Choice of a crystal among crystals that contain chromium by volume per atom

The task is to find, among 11 crystals that contain chromium, one with a volume per atom of 11.8 Å³ within 0.3 Å³. Candidates are calculated one by one with PBE+U in VASP. For each candidate, the mean atomic mass is already available:

| candidate | structure | mean atomic mass (u) |
|---|---|---|
| Sr4TiCr2O10 | Imm2 | 38.96 |
| CrFe2MoO8 | C2/m | 32.30 |
| Cr2O3F | Amm2 | 28.50 |
| GdCr4Ga2 | P4_2/mnm | 72.10 |
| CrPbO4 | P2_1/c | 53.87 |
| Nb2Zn2Cr2O9 | P1 | 37.64 |
| K2Cr2Bi2O7 | C2/m | 54.78 |
| KCrTl2O3 | Pnma | 78.26 |
| Li2CrHgF7 | Ima2 | 36.31 |
| Cr3SbF12 | Im-3m | 31.61 |
| Mg4ScCrO7 | P6_3/mmc | 23.55 |

For crystals that contain chromium, earlier results link a higher mean atomic mass to a larger volume per atom in most cases. The choice of the next candidate follows this trend.

The first candidate is K2Cr2Bi2O7, with a volume per atom of 20.6 Å³. To lower the result, a crystal with a lower mean atomic mass is taken: Mg4ScCrO7 (23.55 u). Its result is 12.0 Å³. The result lies within the tolerance, so this crystal is the one sought. The search took two runs.